**Adjustment of the density of TiNb2N3 (C2/m) by biaxial strain in the (001) plane**

The following runs, performed with PBE in the unnamed code, seek the biaxial strain in the (001) plane that brings the density of TiNb2N3 (C2/m) to 7.427 g/cm³, with a tolerance of 0.010 g/cm³. Calculations are available only at the following settings: -3.6, -2.4, -1.2 and 0 %.

The initial setting is -3.6 %, and the corresponding result is 7.608 g/cm³.
So far the result is too high. It is known that stretching a crystal usually lowers its density. The search therefore moves to -1.2 %, which yields 7.426 g/cm³.
This is close enough to the target of 7.427 g/cm³ to satisfy the tolerance. The search therefore ends, having required two runs.
If the runs are interpolated, a value of precisely 7.427 g/cm³ corresponds to a setting of approximately -1.21 %.